# Tuning the volume per atom of KNaI2 (R-3m) by biaxial strain in the (0001) plane

Calculations with PET-MAD-S 1.6 in UPET are used to find the biaxial strain in the (0001) plane at which the volume per atom of KNaI2 (R-3m) comes to 39.027 Å³, to within 0.100 Å³. Calculations are available only at -3, -1.5, 0, +1.5 and +3 %.

Starting at 0 %, the calculation gives 38.320 Å³. Because stretching a crystal usually gives it more volume, a value that is too low points to +3 % as the next setting. This run gives 39.605 Å³.

The last two results, joined by a straight line, point to about +1.7 %. The nearest available setting is used, at +1.5 %, and gives 38.962 Å³. This satisfies the tolerance. The search therefore ends, having required three runs in total.